### Tuning the volume per atom of Hf3Mo3C2N4 (P-3m1) by pressure

To see at which pressure Hf3Mo3C2N4 (P-3m1) attains a volume per atom of 10.84 Å³, within 0.07 Å³, we run a sequence of calculations with SevenNet-0 in SevenNet 0.13.0. It is worth stating the constraint explicitly: the only settings available for runs are 0, 5, 10 and 20 GPa.

A first run at 0 GPa yields 11.40 Å³.

The value so far is too high. Since pressure lowers the volume per atom, the next setting should lie on the side this indicates, and so we take 10 GPa, which gives 10.97 Å³.

The step helped but fell short, so we push on to 20 GPa, which yields 10.63 Å³.

No setting delivers a result within the tolerance. The target of 10.84 Å³ is bracketed by the adjacent settings 10 GPa and 20 GPa, but neither one is close enough. We therefore report 10 GPa, with 10.97 Å³, as the nearest, and note that a linear estimate puts the target at about 13.8 GPa.